## Search over biaxial strain in the (001) plane for a wanted mean nearest-neighbour distance of Al2InAsP2 (I-4m2)

Using VASP 6.6.1 with revTPSS, the search determines the biaxial strain in the (001) plane at which the mean nearest-neighbour distance of Al2InAsP2 (I-4m2) equals 2.40 Å, within a tolerance of 0.01 Å. Runs are possible only at the following settings: -3, -1.5, 0, +1.5 and +3 %.

The search begins at 0 %, where the calculation gives 2.43 Å. The value obtained so far is too high. Because stretching a crystal usually moves its atoms apart, the search moves to -3 %, which gives 2.40 Å. Since the result falls inside the tolerance, the search is complete after two runs.